## Adjusting share of O replaced by N to reach a chosen lattice parameter b in Ca3ZnCu2O6 (P2/m)

Aim of this series: the share of O replaced by N giving Ca3ZnCu2O6 (P2/m) a lattice parameter b of 3.910 Å within 0.008 Å, found from runs with PET-OMat-S in UPET 0.3.1. Only the settings 0, 4.17, 8.33 and 16.67 % were available for runs.

A first calculation at 16.67 % gave 3.512 Å. The first run had used a setting at one end of the range, and its result was too low. Only settings on one side were left, so 4.17 % came next. It gave 3.894 Å.

Still short of the target after a step in the right direction, so the setting was moved on to 0 %. Result: 3.913 Å. The search ended here, since the result was inside the tolerance. Total: three runs. For exactly 3.910 Å, interpolation between the runs gave a setting of about 0.66 %.